## Screening of crystals that contain silicon for a target maximum zone-centre phonon frequency without LO shift

The question addressed is which of 11 crystals that contain silicon has a maximum zone-centre phonon frequency without LO shift of 402.07 cm⁻¹, within 20.00 cm⁻¹. The maximum zone-centre phonon frequency without LO shift is calculated one candidate at a time with PET-OMAD-S in UPET. The following table gives the mean atomic mass, already known, for each candidate.

```
candidate    structure  mean atomic mass (u)
HfV3Si4           Pmm2                  55.5
Si3Ge4Pb          P3m1                  72.7
ZrHfSi2           Cmmm                  81.5
HfTaSi4           F222                  78.6
Si5Ge5Sn2           Cm                  61.7
WMoSi4            Cmme                  65.4
Si9Sn            I-4m2                  37.1
Zr3Si3N8           P-6                  33.6
HfSi2SnC2         Imm2                  62.9
Ti2Ru3MoSi3       Amm2                  64.3
TaSi3C4             Cm                  39.2
```

Earlier results for crystals that contain silicon show that those with a higher mean atomic mass mostly have a lower maximum zone-centre phonon frequency without LO shift. This trend is used to guide the choice of candidates.

A first calculation was made for HfV3Si4, giving 428.72 cm⁻¹. The last result lies above the target, which points to a crystal with a higher mean atomic mass. Si5Ge5Sn2, at 61.7 u, produces 440.00 cm⁻¹. With Si5Ge5Sn2, the result moved in the wrong direction, contrary to the rule of thumb. The mean atomic mass alone is evidently not decisive, and the search was carried on. Since the result was too high, Ti2Ru3MoSi3 was chosen next for its higher mean atomic mass of 64.3 u. A value of 460.90 cm⁻¹ was obtained. The result for Ti2Ru3MoSi3 moved away from the target, against the rule of thumb, so the mean atomic mass is evidently not all that counts. The search was continued. Since the result was too high, WMoSi4 was chosen next for its higher mean atomic mass of 65.4 u. A value of 420.51 cm⁻¹ was obtained. With this result, the crystal sought is identified, and the search is stopped.